## Searching films that contain tellurium for a wanted minimum direct gap

To find which of 11 films that contain tellurium has a minimum direct gap of 2.0 eV within 0.1 eV, we run PBE calculations in the unnamed plane-wave code, one candidate at a time. For reference, the following table lists the mean nearest-neighbour distance of each candidate, taken from earlier calculations.

| candidate | crystal structure | film | mean nearest-neighbour distance (Å) |
|---|---|---|---|
| Mg2Zn8Te5S5(11-20) | – | 8 Å, Te at the surface | 2.40 |
| Zn6Cd2TeS7(11-20) | – | 8 Å, Te at the surface | 2.34 |
| ZnCd3Te2Se2(11-20) | P3m1 | 6.7 Å | 2.63 |
| LiGaTe2(11-20) | R3m | 11.0 Å | 2.60 |
| CdHgTeS(11-20) | R3m | 4.5 Å | 2.57 |
| Zn3Cd3TeSe3S2(10-10) | P31m | 6.3 Å | 2.42 |
| Mg4TeSe3(11-20) | R3m | 8.7 Å | 2.57 |
| Sb4Te3Se3(110) | C2/m | 7.0 Å | 2.71 |
| K2SiPbTe4(010) | C2/m | 6.3 Å | 2.90 |
| Na4MgTe2Cl2(100) | I4/mmm | 8.8 Å | 2.79 |
| GeSn2Te2Se(11-20) | P3m1 | 6.5 Å | 2.74 |

Among films that contain tellurium, earlier results indicate that the mean nearest-neighbour distance and the minimum direct gap tend to move in opposite directions. This is used to guide the choice.

The first candidate is K2SiPbTe4(010), with a minimum direct gap of 0.2 eV. The last result is too low, which points to a crystal with a smaller mean nearest-neighbour distance. For Mg2Zn8Te5S5(11-20), with 2.40 Å, we get 2.3 eV. A straight line through the last two results puts the target at a mean nearest-neighbour distance of about 2.47 Å. Of the remaining candidates, Zn3Cd3TeSe3S2(10-10) (2.42 Å) comes closest, and it gives 2.0 eV. This crystal fits the target of 2.0 eV, which ends the search.